### Dependence of the band gap of ZnSnSe2 (single layer) on biaxial strain in its plane

The biaxial strain in its plane required for the band gap of ZnSnSe2 (single layer) to reach 0.841 eV, within a tolerance of 0.030 eV, is located by a series of PBEsol+D3(BJ) runs in GPAW. The crystal structures were not relaxed in these calculations but taken from a prior relaxation with r2SCAN. The search was confined to the discrete settings 0, +1.2, +2.4 and +3.6 %.

At +1.2 %, a value of 1.199 eV is obtained. The result is too high. Since a single run does not indicate which direction to take, a further calculation at +3.6 % is made, yielding 0.850 eV. The result falls within the tolerance, and the search was terminated at this point.